The task here is to pick out, from 10 crystals that contain germanium, one with a density of 5.2 g/cm³ to within 0.1 g/cm³. The density is calculated one crystal after another, using rigid-ion Morse in LAMMPS. The candidates, with their mean atomic mass, which is known already:

```
candidate    structure  mean atomic mass (u)
TiGeO4          I4_1md                 30.75
SiGe3O8          P-4m2                 31.16
ZrGe2SnO8          P-1                 40.27
ZrGeO4          Pmn2_1                 37.98
MgGeO3             R-3                 28.99
Ba4SiGe3O12         P1                 49.36
Zr2SiGeO8         Imm2                 34.26
TiGeO4           I-4m2                 30.75
Si2GeO6             Cm                 24.98
Li2Ge2O5          Ccc2                 26.57
```

The choice leans on earlier results for crystals that contain germanium, where a higher mean atomic mass has mostly meant a higher density.

I started with ZrGe2SnO8, which gives a density of 6.6 g/cm³. That's too high, so next is a crystal with a lower mean atomic mass: SiGe3O8, at 31.16 u. It gives 2.6 g/cm³. The last two results, joined by a straight line, point to a mean atomic mass of about 37.08 u. Among the candidates left, ZrGeO4 is nearest, with 37.98 u, and gives 5.7 g/cm³. A linear estimate from the two most recent results suggests a mean atomic mass of approximately 36.88 u. The nearest remaining candidate is Zr2SiGeO8, with 34.26 u, which yields 5.2 g/cm³. That matches the target of 5.2 g/cm³, and the search is done after four runs.